At which biaxial strain in the (0001) plane does the mean nearest-neighbour distance of ZrS2 (CdI2 type) reach 2.5563 Å, within 0.0008 Å? MACE-MPA-0+D3(BJ) calculations in MACE answer this. No setting other than -2.4, -1.6, -0.8 and 0 % can be run.

The first run, at -1.6 %, gives 2.5506 Å.

So far the result is too low. Because stretching a crystal usually moves its atoms apart, the search moves to -0.8 %. The result there is 2.5558 Å.

That result meets the target of 2.5563 Å within the tolerance. The search stops after two runs.